At what share of Se replaced by S is the density of GaCuSe2 (P4/mmm) equal to 5.961 g/cm³, within 0.070 g/cm³? r2SCAN calculations in GPAW give the answer. The available settings are 0, 25, 50, 75 and 100 %, and no others can be run.

A run at 25 % yields 6.291 g/cm³.

Too high. One point gives no direction, so the next run is at 50 %, with 5.957 g/cm³.

That result is close enough to 5.961 g/cm³. The search stops after two runs.